Which of 13 crystals that contain sulfur reaches a band gap of 3.162 eV, within 0.100 eV? To answer this, the band gap is computed with PW91 in Elk 10.4.9 for one candidate at a time. These calculations start from structures relaxed in a preceding step with PBE.

The following table lists the known mean atomic mass of each candidate.

```
candidate,mean atomic mass (u)
CdS (wurtzite),72
ZnS (P6_3mc),49
CdS (zinc blende),72
LaS (rock salt),85
MgS (wurtzite),28
Be2SeS (P-4m2),32
ZnS (wurtzite),49
BeS (zinc blende),21
GaCuS2 (R3m),49
Mg3Se2S (I-4m2),44
HgS (wurtzite),116
PbSnS2 (P4/mmm),98
Be4Se3S (P-43m),38
```

Earlier results for crystals that contain sulfur indicate that a higher mean atomic mass mostly goes with a smaller band gap, and the workflow uses this to choose among the candidates.

1. For Be2SeS, the first crystal calculated, the band gap is 2.531 eV.
2. With the last result too low, BeS is chosen next for its lower mean atomic mass of 21 u. Its calculation gives 3.160 eV.

This crystal is therefore the one the search was looking for, and the search ends after two runs.